This section determines the biaxial strain in the (001) plane that brings the mean nearest-neighbour distance of Al4CuRu (P4/mmm) to 2.535 Å within 0.002 Å. The calculations use r2SCAN in VASP 6.6.1. Our calculations admit no settings other than -1, 0, +1 and +2 %.

We start the search at +2 %, which gives 2.549 Å. The value so far is too high. Since stretching a crystal usually moves its atoms apart, the next run moves to +1 %, which gives 2.534 Å. The value falls within the tolerance, which concludes the search.